For WS2 (R3m), runs with LDA in VASP 6.6.1 search for the pressure that brings the lattice parameter a to 3.1332 Å, within 0.0006 Å. Runs are possible only at 0, 0.5, 1 and 1.5 GPa.

With 0 GPa as the starting point, the value is 3.1351 Å. So far the result is too high. Because pressure usually shortens the lattice parameters, the search turns to 1 GPa. The run there gives 3.1286 Å. By a linear estimate, the target lies at about 0.29 GPa. Running at the nearest setting, 0.5 GPa, yields 3.1319 Å. Neither 0 GPa nor 0.5 GPa hits the target of 3.1332 Å within the tolerance, although the two neighbouring settings bracket it. With 3.1319 Å, 0.5 GPa comes closest. On a straight line between their results, the target falls at about 0.30 GPa.

All runs described above are listed below in the order in which they were made.

| pressure (GPa) | a (Å) |
|---|---|
| 0 | 3.1351 |
| 1 | 3.1286 |
| 0.5 | 3.1319 |